**Crystals that contain niobium: screening by density of states near the Fermi level**

Goal: which of 12 crystals that contain niobium has a density of states near the Fermi level of 0.56 states/eV per atom, within 0.03 states/eV per atom? Density of states near the Fermi level calculated one candidate at a time, with PBEsol in GPAW 26.7.0. Below is the mean nearest-neighbour distance for every candidate, taken from earlier calculations.

| candidate | mean nearest-neighbour distance (Å) |
|---|---|
| NbZnAu6 (P4/mmm) | 2.790 |
| NbS (I4_1md) | 2.489 |
| Nb2SnC (P6_3/mmc) | 2.376 |
| NbAlAgRu (I-4m2) | 2.686 |
| Ta2Nb3C2N3 (Amm2) | 2.221 |
| CaTaNb2O6 (Amm2) | 2.016 |
| ScNbFe2Mo2 (Imm2) | 2.611 |
| NbN (WC type) | 2.212 |
| YNb (Cm) | 2.874 |
| ZrHfNb2N4 (P3m1) | 2.203 |
| Zr2NbO6 (P-3m1) | 2.155 |
| TaNbC2 (R-3m) | 2.218 |

We pick using a trend seen before in crystals that contain niobium. Those with a larger mean nearest-neighbour distance mostly have a higher density of states near the Fermi level. The trend is not assumed beyond crystals that contain niobium.

1. Began with ScNbFe2Mo2, which gives 1.08 states/eV per atom.
2. The value is too high. With a smaller mean nearest-neighbour distance of 2.212 Å, NbN is next and gives 0.12 states/eV per atom.
3. Linear estimate for mean nearest-neighbour distance: 2.395 Å. Nb2SnC is closest among those left, with 2.376 Å. Value 0.44 states/eV per atom.
4. Linear estimate: mean nearest-neighbour distance near 2.438 Å. Nearest remaining candidate is NbS, at 2.489 Å. Got 0.56 states/eV per atom.

This is the crystal we were looking for. The search ends.